There are 12 crystals of space group P3m1 to choose from. We look for one with a bulk modulus of 54.3 GPa, within 0.7 GPa. The bulk modulus is calculated with Stillinger-Weber in LAMMPS 22 Jul 2025, one candidate at a time.

We start from known values. The table shows the mean nearest-neighbour distance of each candidate, taken from earlier calculations.

| candidate | mean nearest-neighbour distance (Å) |
|---|---|
| Hg6TeSeS4 | 2.563 |
| Zn2Hg4Te3S3 | 2.561 |
| Zn6TeS5 | 2.366 |
| Cd6TeS5 | 2.543 |
| Zn3Cd3Te5Se | 2.654 |
| Cd3HgTe2SeS | 2.637 |
| Zn4Cd4Te7Se | 2.626 |
| Zn2CdSe3 | 2.476 |
| Hg6TeSe4S | 2.624 |
| Cd4Hg2Se5S | 2.598 |
| Zn3Cd2HgTe6 | 2.693 |
| Hg6TeS5 | 2.554 |

For crystals of space group P3m1, earlier results link two properties. A larger mean nearest-neighbour distance mostly comes with a lower bulk modulus. We pick candidates with this in mind.

Hg6TeS5 is calculated first. Its bulk modulus is 63.2 GPa.

Too high. We move to a larger mean nearest-neighbour distance and choose Cd4Hg2Se5S (2.598 Å). The result is 54.1 GPa.

This is the crystal we were looking for. The search stops here.